Which of 12 crystals of space group Cm has a density of 7.345 g/cm³, within 0.100 g/cm³? The density is computed one candidate at a time with PET-OMAD-S in UPET.

For all candidates the mean atomic mass is known already:

\begin{tabular}{lr}
\hline
candidate & mean atomic mass (u) \\
\hline
Cu5AuSn4Bi2 & 117.3 \\
Al3GaIn2As3P3 & 58.2 \\
Ga4Te2SeS & 80.6 \\
GaIn4Sb3As2 & 104.4 \\
Si2GeC & 35.2 \\
MgHgS2 & 72.3 \\
MgZn3Se4 & 67.0 \\
InGe2Sb3Te4Se4 & 103.7 \\
SiSn6C5 & 66.7 \\
TaNbSbPS2 & 81.8 \\
Cd3Te2S & 104.1 \\
Si7Ge2C & 35.4 \\
\hline
\end{tabular}

Earlier results for crystals of space group Cm show that a higher mean atomic mass mostly goes with a higher density, which guides the choice here.

1. The first candidate is Si2GeC, with a density of 3.885 g/cm³.
2. As the value fell short of the target, TaNbSbPS2, whose mean atomic mass is higher at 81.8 u, was calculated next and gave 7.288 g/cm³.

This crystal fits, so the search stops.